# Screening of crystals of the NiAs type for a target bulk modulus

Among 9 crystals of the NiAs type, the one with a bulk modulus of 117.01 GPa, within 5.00 GPa, is sought. The bulk modulus is calculated for one candidate at a time with PBEsol in SIESTA.

The candidates are listed below together with their volume per atom, taken from earlier calculations.

| candidate | volume per atom (Å³) |
|---|---|
| LaAs | 29.712 |
| NbP | 15.604 |
| ScTe | 24.747 |
| YSb | 29.616 |
| AlN | 8.557 |
| HfSe | 18.800 |
| ZrSe | 19.554 |
| ScSe | 20.056 |
| ScS | 17.431 |

Earlier results for crystals of the NiAs type show that those with a larger volume per atom mostly have a lower bulk modulus. This was used to guide the choice of candidates.

Starting with NbP, a value of 199.93 GPa is obtained. This result is too high, so a crystal with a larger volume per atom is taken next: ScSe, with a volume per atom of 20.056 Å³. It gives 92.52 GPa. From a linear estimate, a volume per atom of about 19.041 Å³ is expected to give the target. The calculation is therefore performed for HfSe (18.800 Å³), the closest remaining candidate, giving 142.71 GPa. A crystal with a larger volume per atom is required because the result lies above the target. ZrSe, with a volume per atom of 19.554 Å³, is calculated next and gives 130.78 GPa. No further candidate was identified. On the basis of the calculated values and the rule applied throughout the search, a volume per atom between 19.554 Å³ and 20.056 Å³ would be required, and no untried crystal lies in this range. The closest value obtained was 130.78 GPa, for ZrSe.